Using MACE-MPA-0 in MACE 0.3.16, I searched for the biaxial strain in the (110) plane at which the density of BaO2 (I4/mmm) equals 5.45 g/cm³, within a tolerance of 0.01 g/cm³. Only the settings -2, -1, 0, +1 and +2 % can be run, and no values in between.

At +1 %, the first calculation gave 5.31 g/cm³.
It is known that stretching a crystal usually lowers its density. As the value was too low, the next run used -1 %, and the result was 5.45 g/cm³.
With this result the target is met within the tolerance, after two runs.